This search looks for the pressure that gives Co4B3 (C2/c) a lattice parameter c of 7.538 Å ± 0.005 Å. The runs are made with PBEsol in the unnamed code. Runs are possible only at 0, 2.5, 5, 7.5 and 10 GPa.

A first calculation at 0 GPa yields 7.569 Å. So far the value is too high. It is known that pressure usually shortens the lattice parameters. This points to 5 GPa as the next setting. The result is 7.513 Å. A straight line through the last two runs reaches the target near 2.8 GPa. The nearest available setting is 2.5 GPa, which gives 7.540 Å. The run at 2.5 GPa gives 7.540 Å, which meets the target. The search took three runs.

The runs, in the order in which they were made, are as follows.

| pressure (GPa) | c (Å) |
|---|---|
| 0 | 7.569 |
| 5 | 7.513 |
| 2.5 | 7.540 |